### Which of the crystals that contain carbon has the wanted maximum zone-centre phonon frequency without LO shift

Here 10 crystals that contain carbon are searched for a maximum zone-centre phonon frequency without LO shift of 490.21 cm⁻¹, within 50.00 cm⁻¹. r2SCAN runs in the unnamed plane-wave code take them one after another. Candidates with their known mean atomic mass:

\begin{tabular}{lr}
\hline
candidate & mean atomic mass (u) \\
\hline
CuBC4N4 (P-43m) & 17.84 \\
WMoC (Pmn2\_1) & 97.27 \\
Zr2RuC (P6\_3/mmc) & 73.88 \\
Ga4CN2O (I-42m) & 41.86 \\
K2PtC2 (P-3m1) & 59.46 \\
GeSiC2 (P3m1) & 31.18 \\
Nb2PbC (P6\_3/mmc) & 101.26 \\
Si7C (R3m) & 26.08 \\
Nb4GeC3 (P-43m) & 60.04 \\
ZrNbCN (I4\_1md) & 52.54 \\
\hline
\end{tabular}

The choice rests on earlier results for crystals that contain carbon. There, the maximum zone-centre phonon frequency without LO shift is mostly lower where the mean atomic mass is higher.

A first run on Si7C returns a maximum zone-centre phonon frequency without LO shift of 737.55 cm⁻¹. Above target, so Ga4CN2O is chosen for its higher mean atomic mass of 41.86 u. It yields 781.46 cm⁻¹. The rule of thumb fails for Ga4CN2O, whose result drifted from the target. More than mean atomic mass is at work. To bring the value down, the next candidate has a higher mean atomic mass: ZrNbCN (52.54 u). It returns 628.47 cm⁻¹. The last two points suggest, on a straight line, a mean atomic mass of about 62.19 u. With 60.04 u, Nb4GeC3 is the closest remaining choice, giving 620.77 cm⁻¹. To bring the value down, the next candidate has a higher mean atomic mass: Zr2RuC (73.88 u). It returns 510.85 cm⁻¹. That matches 490.21 cm⁻¹ within the tolerance, so this is the crystal.